# Finding the share of S replaced by Se that gives LiGaS2 (I-42d) a chosen Debye temperature

We look for the share of S replaced by Se that gives LiGaS2 (I-42d) a Debye temperature of 302.61 K, to within 3.00 K. Each run is a PBEsol calculation in the unnamed code. Each run must use one of the listed settings. These are 25, 50, 75 and 100 %.

At 50 %, the first run gives 277.11 K. Below target. To learn which way to move, a second run is made at 25 %. It gives 301.41 K. Close enough. The target of 302.61 K is reached, and the search ends after two runs.